At what biaxial strain in the (0001) plane does the minimum direct gap of GaS (P-6m2) reach 2.750 eV, to within 0.060 eV? We answer this with calculations using PBE0 in PySCF 2.15.1. The atomic positions and cell shapes come from an earlier relaxation with PBE+D3(BJ). We can carry out runs at -1.5, 0, +1.5 and +3 % and at no other settings.

The first run, at 0 %, gives 3.189 eV.

We are above the target, and one run cannot show the way. A second run, at +1.5 %, gives 2.782 eV. That is close enough to the target of 2.750 eV, so we stop.